### Selecting from crystals of space group P1 by formation energy

Which of 8 crystals of space group P1 has a formation energy of -0.4427 eV/atom within 0.0700 eV/atom? The formation energy is calculated with r2SCAN in VASP, one candidate at a time. Values of volume per atom for all candidates, taken from earlier calculations, are as follows.

| candidate | volume per atom (Å³) |
|---|---|
| Mg3ZnSi2Ge2O12 | 10.56 |
| Cd4SiGe3As4P4 | 23.50 |
| Hg2GeSnBi3P | 32.49 |
| Hg2GeSnSb3P | 30.63 |
| Zn4AsPH2O10 | 11.19 |
| PtSi3P2 | 17.12 |
| Hg2GeSnAs3P | 26.16 |
| Cu2HgPbSeS3 | 22.99 |

Among crystals of space group P1, a larger volume per atom has mostly gone with a higher formation energy in earlier results. The choice is guided by this. We start with Zn4AsPH2O10, whose formation energy comes out as -1.7298 eV/atom. A larger volume per atom should raise the result, so Cu2HgPbSeS3 (22.99 Å³) is calculated next, giving -0.2859 eV/atom. A smaller volume per atom should lower the result, so PtSi3P2 (17.12 Å³) is calculated next, giving -0.4593 eV/atom. This result is within tolerance of the target, so this is the crystal sought.